### Finding the strain along [001] under uniaxial stress at which SrTi2PbO6 (I4mm) reached the volume per atom we wanted

We used Quantum ESPRESSO 7.5 with PBEsol to work out which strain along [001] under uniaxial stress gave SrTi2PbO6 (I4mm) a volume per atom of 12.04 Å³, allowing 0.01 Å³ either way. Only the settings -2.25, -1.5, -0.75 and 0 % are admissible for the calculations.

Our first try was at -2.25 %, which came out at 11.94 Å³.
At this point the value was too low. We knew that stretching a crystal usually gives it more volume, so we moved to -1.5 %, which gave 11.99 Å³.
Going by a straight line through the two latest results, the target sat at roughly -0.75 %. The closest setting on offer was -0.75 %, which came out at 12.04 Å³.
This result was close enough to the target of 12.04 Å³, and the search ended after three runs.

Here are all the runs we just went through, in the order we did them.

| strain (%) | volume per atom (Å³) |
|---|---|
| -2.25 | 11.94 |
| -1.5 | 11.99 |
| -0.75 | 12.04 |